### A target minimum direct gap in crystals of three elements

Out of 16 crystals of three elements, we want the one with a minimum direct gap of 1.49 eV, give or take 0.09 eV. Each candidate gets its own HSE06@PBE run in GPAW 26.7.0. Structures first, then these numbers. The structures were relaxed with rev-vdW-DF2.

For each candidate we already know the mean atomic mass. Here it is:

| candidate | structure | mean atomic mass (u) |
|---|---|---|
| WMoTe4 | Cm | 131.70 |
| MgPb3O4 | I4mm | 88.74 |
| HgPbSe2 | R3m | 141.43 |
| Al2SeS | R3m | 41.25 |
| MgSn5O6 | P4mm | 59.49 |
| MgPbO2 | P4/nmm | 65.88 |
| WTeSe | Pnnm | 130.14 |
| CaSnO2 | P4mm | 47.70 |
| Ge3SnCl8 | P-6m2 | 51.68 |
| W4SeS7 | P3m1 | 86.56 |
| CdSnBr4 | C2/m | 91.79 |
| WTeS | R3m | 114.50 |
| W3MoTe8 | Pmm2 | 139.02 |
| ZrSO | P3m1 | 46.43 |
| WTeS | Pm | 114.50 |
| MgPbF4 | Pmn2_1 | 51.25 |

Here is a useful trend. Among crystals of three elements, when the mean atomic mass is higher, the minimum direct gap is mostly smaller. Earlier results show this. We follow it.

Start with MgPb3O4. It comes out at 3.27 eV.

The value is too high, so we move to a higher mean atomic mass. We take HgPbSe2 (141.43 u) and get 1.23 eV.

Draw a straight line through the last two results. Target at a mean atomic mass of about 134.71 u. So we take WMoTe4, whose mean atomic mass is 131.70 u. That gives 1.48 eV.

That matches 1.49 eV. This is the one. It took three runs.